The electronic permittivity was to come to 8.838, within 0.200, for one of 12 crystals that contain zinc. The candidates were calculated singly with PBEsol in VASP.

Earlier calculations had already given the band gap of every candidate. These values are listed below.

| candidate | structure | band gap (eV) |
|---|---|---|
| Mg3Zn3Te2Se4 | Cm | 1.44 |
| Mg3ZnGe2O8 | P-3m1 | 2.80 |
| ZnGa2O4 | spinel | 2.48 |
| HfZnGa2N4 | I-42m | 2.19 |
| ZnBeS2 | Pmc2_1 | 3.13 |
| ZnPb2O3 | C2/m | 1.79 |
| Zn3CdF8 | C2/m | 2.98 |
| Li2Zn3Te4 | P-43m | 1.37 |
| Zn3SnSe2S2 | Cmm2 | 0.29 |
| MgZn2Se3 | P3m1 | 1.43 |
| Mg3ZnSeS3 | Pmm2 | 2.52 |
| MgZn3O4 | Pm-3m | 1.10 |

Among crystals that contain zinc, earlier results had shown that the electronic permittivity was mostly lower where the band gap was larger. The candidates were picked with this in mind.

First, MgZn2Se3 was calculated: 6.456.

The value was below the target. A smaller band gap was needed, and Zn3SnSe2S2, at 0.29 eV, gave 8.916.

This crystal met the target within the tolerance, so the search ended here.